Here the strain along [0001] under uniaxial stress is varied until the mean nearest-neighbour distance of InAlN2 (P3m1) lies within 0.0004 Å of 1.9697 Å. Every run uses PET-MAD-S 1.6 and the program UPET. The settings at which a run can be made are 0, +0.5, +1 and +1.5 %, and none besides.

The first run, at 0 %, gives 1.9645 Å.

It is known that stretching a crystal usually moves its atoms apart. With the present result too low, that points us towards +1 %, and the calculation there gives 1.9698 Å.

The value is now close enough to 1.9697 Å, and no further runs are needed.